### SiGe (wurtzite): setting the mean nearest-neighbour distance by changing the biaxial strain in the (0001) plane

At which biaxial strain in the (0001) plane does the mean nearest-neighbour distance of SiGe (wurtzite) reach 2.417 Å, within 0.001 Å? Calculations with SevenNet-0 in SevenNet 0.13.0 answer this. Only the values -2.4, -1.6, -0.8 and 0 % can be sampled in the calculations.

At 0 %, the first run gives 2.427 Å.

The last value was too high. It is known that stretching a crystal usually moves its atoms apart. This points to -1.6 % as the next setting. The run gave 2.407 Å.

From a straight line through the last two points, the target lies at about -0.80 %. The run at -0.8 % gives 2.417 Å.

This value is close enough to the target. The search is complete after three runs.